### Selection by mean nearest-neighbour distance within a set of crystals of space group R3m

The question is which of 10 crystals of space group R3m has a mean nearest-neighbour distance of 2.545 Å, within 0.030 Å. The mean nearest-neighbour distance is calculated one candidate at a time with revPBE in SIESTA. For every candidate, the mean atomic mass is known in advance. It is listed below.

| candidate | mean atomic mass (u) |
|---|---|
| Nb2Si3C5 | 33.0 |
| Hg5Te2Se2S | 144.8 |
| TiCrCN | 31.5 |
| HfTi3P3C | 53.4 |
| Al3Ga2Sb2As3 | 68.9 |
| LaCuNCl | 63.0 |
| MgHgPb3Te5 | 148.4 |
| Si3GeO8 | 23.7 |
| TaNb2VN4 | 59.2 |
| NaNbO3 | 32.8 |

The choice of candidates follows a trend seen in earlier results for crystals of space group R3m. In these, a higher mean atomic mass usually comes with a larger mean nearest-neighbour distance.

1. The calculation for Nb2Si3C5 comes first. It yields 1.963 Å.
2. The target is higher than this result. A candidate with a higher mean atomic mass is therefore chosen. Al3Ga2Sb2As3, at 68.9 u, gives 2.565 Å.

The tolerance is met by this crystal. The search took two runs in total.